At which thickness of a film with (11-20) faces does the surface energy of ZrB2 (P6/mmm) reach 3.948 J/m², within 0.008 J/m²? This section answers the question with LDA calculations in VASP 6.6.1. Calculations are available at 4.7, 6.3, 7.8 and 9.4 Å and at no other settings.

We start at 4.7 Å. This gives 3.811 J/m².

The first run used a setting at one end of the range, and its value came out too low. Only settings on one side remain, so the next run uses 7.8 Å. It gives 3.949 J/m².

Since this is close enough to 3.948 J/m², the search is complete.